The search concerns 9 crystals of three elements, and the goal is a maximum zone-centre phonon frequency without LO shift of 336.6 cm⁻¹, within 30.0 cm⁻¹. With PBEsol in GPAW, the candidates are calculated one at a time.

Values of the volume per atom, known from earlier calculations, are available for all candidates and are gathered below.

| candidate | structure | volume per atom (Å³) |
|---|---|---|
| Lu2TlAg | Heusler | 23.1 |
| BaHfS3 | cubic perovskite | 24.3 |
| Fe2CoRh | P4/mmm | 12.1 |
| LuCdSn | half-Heusler | 25.4 |
| TaMoC2 | P-6 | 11.3 |
| TaNbBi2 | Imm2 | 22.3 |
| KBaH3 | cubic perovskite | 19.9 |
| Ga2InAs3 | P3m1 | 24.7 |
| Ag2SnBr6 | Fm-3m | 28.7 |

For crystals of three elements, earlier results link a larger volume per atom to a lower maximum zone-centre phonon frequency without LO shift in most cases. The choice of the next candidate follows this rule. We begin with TaMoC2, which gives 778.9 cm⁻¹. Being too high, the value points to a larger volume per atom. Accordingly, KBaH3 (19.9 Å³) is calculated next, giving 1214.3 cm⁻¹. Against expectation, the calculation for KBaH3 leads away from the target. Since the volume per atom does not account for everything, more candidates have to be tried. Since the value exceeds the target, the search moves to LuCdSn, whose volume per atom of 25.4 Å³ is larger. Its result is 148.3 cm⁻¹. The linear estimate from the last two results is a volume per atom of about 24.4 Å³. Closest to this among those left is BaHfS3 at 24.3 Å³, giving 347.0 cm⁻¹. That matches the target of 336.6 cm⁻¹ within the tolerance, so this is the crystal that was looked for.